# Search over biaxial strain in the (001) plane for a set band gap in ZnS (zinc blende)

Runs with PBEsol in CP2K 2026.2 are used to pin down the biaxial strain in the (001) plane at which the band gap of ZnS (zinc blende) equals 1.972 eV, to within 0.002 eV. Worth bearing in mind that runs are limited to -2, -1, 0, +1 and +2 %.

First run at +2 %: 1.805 eV. Value too low on the first run, at the limit of the range. With only one side left to try, +1 % is the obvious next step. It returns 1.886 eV.

On a straight line through the last two results, the target would lie at about -0.1 %. The nearest setting to hand is 0 %. It gives 1.972 eV. Inside the tolerance, so no further runs are needed. Three runs in all.